Selection by density of states near the Fermi level within a set of crystals of space group Pm-3

This search covers 8 crystals of space group Pm-3. The target is a density of states near the Fermi level of 1.71 states/eV per atom, within 0.02 states/eV per atom. LDA calculations in FLEUR are run for one candidate at a time. The atomic positions and cell shapes were taken from a prior PBEsol relaxation. The table below lists the mean atomic mass of each candidate, which is already known.

```
candidate,mean atomic mass (u)
V6GaSi,50
CoRhMo6,92
V6NiSn,60
V6NiSi,49
AlPtMo6,100
CoNiMo6,87
CoPtMo6,104
CoAgMo6,93
```

Among crystals of space group Pm-3, a higher mean atomic mass mostly goes with a lower density of states near the Fermi level. The search uses this rule to choose the next candidate. We start with CoAgMo6. The calculation gives 1.23 states/eV per atom. Too low, so we move to a lower mean atomic mass. The candidate is V6NiSn, at 60 u. The calculation yields 1.71 states/eV per atom. This crystal meets the requirement. The search ends after two runs.